Looking through films that contain indium for a set ionisation energy

Among 11 films that contain indium, we look for an ionisation energy of 5.84 eV, within 0.10 eV. Calculations with optB88-vdW in CP2K 2026.2 handle one candidate at a time. The atomic positions and cells come from an earlier relaxation with PBEsol.

The band gap of every candidate is known from previous calculations. Here they are.

\begin{tabular}{lrrr}
\hline
candidate & crystal structure & film & band gap (eV) \\
\hline
Sc2AlIn2N5(010) & Imm2 & 6.8 Å & 0.99 \\
InBi(110) & zinc blende & 9.5 Å & 0.23 \\
Ga3In2As5(11-20) & R3m & 8.3 Å & 1.03 \\
Al3GaIn2N6(10-10) & – & 9 Å, In at the surface & 1.19 \\
YSc3InN5(010) & Imm2 & 9.2 Å & 0.77 \\
GaInS3(11-20) & R3c & 9.5 Å & 1.00 \\
AlInO3(10-10) & P6\_3/mmc & 11.3 Å & 1.33 \\
Al2InP3(100) & I-4m2 & 7.9 Å & 1.36 \\
ScInO3(001) & C2/m & 6.6 Å & 2.66 \\
Y4InN5(010) & Immm & 4.8 Å & 1.25 \\
AgInTe2(11-20) & R-3m & 4.2 Å & 1.77 \\
\hline
\end{tabular}

Among films that contain indium, a larger band gap usually goes with a higher ionisation energy. The search uses this as a guide.

The search opens with Ga3In2As5(11-20). Its ionisation energy is 4.96 eV.

This is below the target. A candidate with a larger band gap should help, and Al2InP3(100) has one, at 1.36 eV. Its result is 5.81 eV.

It lies within the tolerance, so this is the crystal that was sought. The search took two runs.